At which share of Zn replaced by Mg does the volume per atom of ZnO (rock salt) reach 9.60 Å³, within 0.01 Å³? Calculations with PBEsol in SIESTA answer this. Runs are possible only at 0, 25, 50, 75 and 100 %.

With 25 % as the starting point, the value is 9.66 Å³. One point cannot show which way lowers the value, so a second run is made at 75 %: 9.55 Å³. By a linear estimate, the target lies at about 52 %. Running at the nearest setting, 50 %, yields 9.60 Å³. The target of 9.60 Å³ is met within the tolerance, and the search is complete after three runs.